Locating a chosen density among crystals of space group F-43m

We screen 14 crystals of space group F-43m for a density of 7.7 g/cm³, with a tolerance of 0.4 g/cm³. Each calculation uses PBEsol in the unnamed code and treats a single candidate.

For guidance, the known mean atomic mass of each candidate appears below.

```
candidate   mean atomic mass (u)
K2ScBO4                     24.7
TaIrWMo                    163.2
Fe2CoGe                     60.8
PtTeS                      118.2
Mg4SiGeO8                   23.3
TiAlRuW                     89.9
MnAlFeCo                    49.2
MgCr4CdSe8                  69.7
InFe4AuSe8                  83.4
MnCoPtGe                    95.4
GaW4Se8                    110.5
Fe2RuSn                     82.9
GeSnO4                      42.6
MnCoOsSi                    83.0
```

Earlier results for crystals of space group F-43m show that a higher mean atomic mass mostly goes with a higher density. This trend guides the choice of candidates.

Our first candidate, Fe2RuSn, yields 9.9 g/cm³.

The value lies above the target, so we move to a lower mean atomic mass. Fe2CoGe has 60.8 u and gives 9.0 g/cm³.

Fitting a straight line to the last two results gives a mean atomic mass of about 28.9 u. Of the candidates left, K2ScBO4 lies closest with 24.7 u. The calculation returns 2.7 g/cm³.

We draw a straight line through the last two results. It places the target near a mean atomic mass of 53.4 u. The nearest remaining candidate, MnAlFeCo at 49.2 u, gives 7.4 g/cm³.

The target, 7.7 g/cm³, is thus met by this crystal. In total the search took four runs.